Density among crystals of four elements

Which of 12 crystals of four elements has a density of 4.68 g/cm³, within 0.20 g/cm³? Candidates are calculated one by one with SevenNet-l3i5 in SevenNet.

Known mean atomic mass for each candidate:

| candidate | structure | mean atomic mass (u) |
|---|---|---|
| Ca2TaAlO6 | I4/m | 38 |
| Fe4Co2NiPt | Cmmm | 74 |
| HfSi2SnO8 | P2 | 40 |
| VCo2PtSi2 | P2_1/m | 70 |
| Rb2Cd8As3P3 | P2/m | 87 |
| Ga3InAs2P2 | Cm | 67 |
| Li2Cu2NCl | Immm | 32 |
| GaB2PN2 | P3m1 | 25 |
| NiPdPt4Ge3 | Pm | 129 |
| Ga4In2Sb5P | Pm | 96 |
| CoNiIrSi6 | I4mm | 53 |
| TiCo2RuSi8 | P4/mmm | 41 |

Earlier results on crystals of four elements show a trend: where mean atomic mass is higher, density is mostly higher. Candidates are chosen with this in mind. Run 1, VCo2PtSi2: 9.45 g/cm³. This is too high, so a crystal with a lower mean atomic mass comes next: GaB2PN2, whose mean atomic mass is 25 u. It gives 4.43 g/cm³. From a linear estimate, the target lies at a mean atomic mass of about 27 u. Li2Cu2NCl has 32 u and yields 3.29 g/cm³. Li2Cu2NCl moves away from the target despite its mean atomic mass. The rule of thumb is only rough. Result too low. Next candidate TiCo2RuSi8, mean atomic mass 41 u, higher than before. Result 4.74 g/cm³. This crystal is the one the search was looking for.